At which strain along [111] under uniaxial stress does the volume per atom of SrTiO3 (cubic perovskite) reach 11.89 Å³, within 0.01 Å³? Calculations with PBEsol in VASP answer this. The available runs use -2.4, -1.2, 0, +1.2 and +2.4 %, and nothing lies in between.

At +2.4 %, the first calculation yields 11.97 Å³. So far the value is too high. We know that stretching a crystal usually gives it more volume. This points to 0 % as the next setting, and it yields 11.83 Å³. A linear estimate gives about +1.0 %. Since +1.2 % is the nearest available setting, we run it and get 11.90 Å³. This lies within the tolerance, so the search stops after three runs.

The next table sums up the runs in the order in which the text describes them.

```
strain (%)  volume per atom (Å³)
2.4                        11.97
0                          11.83
1.2                        11.90
```